The mean nearest-neighbour distance of ZrSi2GeO8 (C2/m) is to reach 1.826 Å within 0.001 Å. The pressure needed is found by calculations with PET-OMat-S in UPET 0.3.1. Only the settings 0, 2, 4, 6 and 8 GPa are available for runs.

First run at 0 GPa gives 1.842 Å.

It is known that pressure usually brings the atoms closer together. With the value too high, this favours 4 GPa, which gives 1.831 Å.

A straight line through the last two results points to about 5.8 GPa. The nearest setting, 6 GPa, gives 1.826 Å.

That matches 1.826 Å within tolerance, and the search stops here, after three runs.